This section describes how I searched for the pressure at which the density of InCuSnO4 (Pmc2_1) equals 7.331 g/cm³ within 0.030 g/cm³, with calculations at the PBEsol level in VASP. Only 0, 2.5, 5, 7.5 and 10 GPa can be used as settings.

At 0 GPa, the first calculation yields 7.204 g/cm³.

I found the value to be too low. As pressure raises the density, the next setting to try was 5 GPa, and it gave 7.473 g/cm³.

A straight line through the last two runs reaches the target at about 2.4 GPa. The nearest available setting is 2.5 GPa, which gives 7.343 g/cm³.

This falls within the tolerance, which ends the search after three runs.